### Tuning the density of Mg2ZnO3 (C2/m) through the biaxial strain in the (001) plane

The density of Mg2ZnO3 (C2/m) should come to 4.683 g/cm³, within 0.008 g/cm³. Runs with SevenNet-0 in SevenNet search for the biaxial strain in the (001) plane that gives it. Calculations can be done at -3, -2, -1 and 0 % and at no other settings.

A first run at 0 % yields 4.570 g/cm³. Because stretching a crystal usually lowers its density, a value that is too low points to −1 % as the next setting. It gives 4.625 g/cm³. From the last two runs, a straight line points to about −2.1 %. Running at the nearest setting, −2 %, gives 4.681 g/cm³. The result is within tolerance, which ends the search after three runs.